Calculations with PBE, carried out in VASP, are used to find the pressure that brings the lattice parameter a of BaCaCu2O4 (Amm2) to 3.93 Å, within 0.01 Å. Of all possible settings, only 0, 2, 4 and 8 GPa are covered by calculations.

Starting at 0 GPa yields 4.02 Å. It is known that pressure usually shortens the lattice parameters. With the current value too high, the next run uses 2 GPa and yields 3.99 Å. A further step in the same direction, to 8 GPa, returns 3.93 Å. That result meets the target of 3.93 Å within the tolerance, so no further runs are needed.